Selection among sheets that contain bismuth by ionisation energy

Among 11 sheets that contain bismuth, one with an ionisation energy of 5.2 eV, within 0.1 eV, was searched for by calculating candidates one by one with PBE+D3 in Quantum ESPRESSO. Prior to these calculations, all structures were relaxed with PBE+D3(BJ). For each candidate, the table below lists the band gap from earlier calculations.

```
candidate,form,band gap (eV)
Bi2Te3,2 layers,0.57
BiSbTe2Se,2 layers,0.43
LiBiCl4,2 layers,2.88
BiSbTe3,single layer,0.83
Bi3SbTe6,single layer,0.94
BiSbTeSe2,3 layers,0.49
BiSbI6,single layer,2.31
Bi2Te2S,single layer,0.97
Bi2Te2Se,3 layers,0.39
Bi2Se3,2 layers,0.50
BiI3,2 layers,2.45
```

Guided by earlier results for sheets that contain bismuth, candidates were chosen on the basis that a larger band gap mostly goes with a higher ionisation energy among them. The first candidate, BiSbTe2Se, gives an ionisation energy of 4.9 eV. The result falls short of the target. Moving to a larger band gap, we calculated BiSbTe3 (0.83 eV) and obtained 5.0 eV. With the value below the target, we turned to Bi2Te2S, whose band gap is larger at 0.97 eV, giving 5.4 eV. With the value above the target, we turned to Bi3SbTe6, whose band gap is smaller at 0.94 eV, giving 5.2 eV. With this result within the tolerance, the crystal meets the target of 5.2 eV, and no further candidates were examined.